Target: an ionisation energy of 5.89 eV, within 0.06 eV. Candidates: 13 films that contain selenium. Each is calculated with PBEsol in GPAW 26.7.0, one at a time.

For each candidate, the mean nearest-neighbour distance from earlier calculations is shown in the table.

| candidate | crystal structure | film | mean nearest-neighbour distance (Å) |
|---|---|---|---|
| Cd3SeS2(110) | Cmc2_1 | 18.8 Å | 2.5155 |
| Ti3Sn3Se2S10(110) | – | 8 Å, Se at the surface | 2.4031 |
| GaCuSeS(11-20) | P3m1 | 5.8 Å | 2.3114 |
| Se2C5O8(0001) | – | 8 Å, Se at the surface | 1.4289 |
| Pb5Te2Se3(100) | C2/m | 6.4 Å | 2.8358 |
| ZnCd2Te2Se(010) | Imm2 | 6.6 Å | 2.6164 |
| SnPb2Se3(100) | I4/mmm | 8.6 Å | 2.8382 |
| LuAgSe2(001) | P2_12_12_1 | 6.7 Å | 2.5665 |
| GaAgTeSe(010) | Cc | 4.3 Å | 2.4925 |
| NbSeBr(001) | F-43m | 10.3 Å | 2.5713 |
| Cd5HgTe3Se3(010) | Cm | 6.7 Å | 2.6383 |
| GeSe2(110) | I-42d | 8.1 Å | 2.2980 |
| CsGaSe3(010) | P2_1/c | 19.2 Å | 2.6327 |

For films that contain selenium, a larger mean nearest-neighbour distance mostly goes with a lower ionisation energy. The choice of candidate follows this. The search begins with GeSe2(110). The calculated ionisation energy is 6.04 eV. Too high. Next is Ti3Sn3Se2S10(110), whose mean nearest-neighbour distance is larger at 2.4031 Å. The result is 6.07 eV. This goes against the rule of thumb: Ti3Sn3Se2S10(110) moved the value away from the target. So the mean nearest-neighbour distance alone does not decide it. We continue. To bring the value down, a crystal with a larger mean nearest-neighbour distance is chosen. This is Cd3SeS2(110) (2.5155 Å), which gives 5.91 eV. This is the crystal sought. The search ends after three runs.